## A search over the shear strain between [110] and [001] for a given minimum direct gap of SnO2 (Pa-3)

We wanted to find the shear strain between [110] and [001] at which the minimum direct gap of SnO2 (Pa-3) came to 1.648 eV, within 0.004 eV, and answered this with r2SCAN calculations in VASP 6.6.1. The available settings were 0, +1.12, +2.25 and +3.38 %, and no calculations were made between or beyond them.

The search started with a run at +1.12 %, which gave 1.619 eV. The value was too low. Since one run could not tell us the direction, we tried +3.38 % next and obtained 1.562 eV. Drawing a straight line through the last two results, we estimated the target at about 0.0 %. We ran at 0 %, the nearest available setting, and obtained 1.649 eV. This fell within the tolerance, so the search was complete after three runs.